Screening of crystals that contain calcium for a target band gap

The task is to find which of 17 crystals that contain calcium has a band gap of 1.86 eV, within 0.10 eV. The band gap is calculated for one candidate at a time with PBE in CP2K. The input structures were relaxed with PBEsol prior to this work. The mean atomic mass of each candidate is already known and is listed below.

```
candidate               mean atomic mass (u)
CaNb2PbO6 (P4/mmm)                      52.9
Ba2Ca2ZnPd3O8 (P4/mmm)                  54.2
CaZrIr4 (Pmma)                         150.0
Ca2NbBiO6 (Pmm2)                        47.8
CaZrCu2S4 (Pc)                          48.3
CaTa3Pb2O9 (P4/mmm)                     76.1
CaS (rock salt)                         36.1
Ca2TiGeO6 (P4/mmm)                      29.7
SrCa3S4 (Pm-3m)                         42.0
SrCaZrTiO6 (F-43m)                      36.3
CaH2 (rutile)                           14.0
CaH2CClO3 (C2/m)                        17.2
Ca2ZrTiO6 (R3m)                         31.5
BaCaTi2O6 (I-42m)                       36.9
Ca2Y2Bi2C (P-6m2)                       98.3
SrCaHfIrO6 (I-4)                        59.4
CaMn4O8 (R-3m)                          29.8
```

In earlier results for crystals that contain calcium, mean atomic mass and band gap mostly change in opposite directions. Candidates are chosen accordingly. First run: CaNb2PbO6, with a band gap of 0.00 eV. Below target. Next is CaH2, with a lower mean atomic mass (14.0 u). Result: 2.81 eV. Fitting a straight line to the last two points, the target corresponds to a mean atomic mass near 27.2 u. Ca2TiGeO6, at 29.7 u, is the nearest candidate left and yields 1.92 eV. The crystal therefore matches the target, and no further candidates are needed.